AlGa2InO6 (R3): volume per atom against biaxial strain in the (0001) plane

Aim: find the biaxial strain in the (0001) plane at which AlGa2InO6 (R3) has a volume per atom of 10.30 Å³, within 0.02 Å³, using PET-OMat-S in UPET 0.3.1. Runs are possible only at -3, -2, -1 and 0 %.

The first run, at 0 %, gives 10.42 Å³. Because stretching a crystal usually gives it more volume, a value that is too high points to -2 % as the next setting. It gives 10.16 Å³.

From the last two runs, a straight line points to about -0.9 %. Running at the nearest setting, -1 %, gives 10.29 Å³. The target, 10.30 Å³, is reached within tolerance, so the search ends here after three runs.